At which share of Ga replaced by Al does the band gap of GaInP2 (P3m1) come to 1.97 eV, to within 0.03 eV? This is answered here by HSE06@PBE calculations using GPAW. The geometries used here had been relaxed with PBEsol. Runs are limited to the following settings: 0, 25, 50, 75 and 100 %.

The first run, at 100 %, gives 2.31 eV.

The first run was made at an extreme of the available settings, and the value obtained was too high. Only the settings on one side therefore remain, and 50 % is taken next. It gives 1.98 eV. The result agrees with the target, 1.97 eV, to within the tolerance. The search is therefore stopped.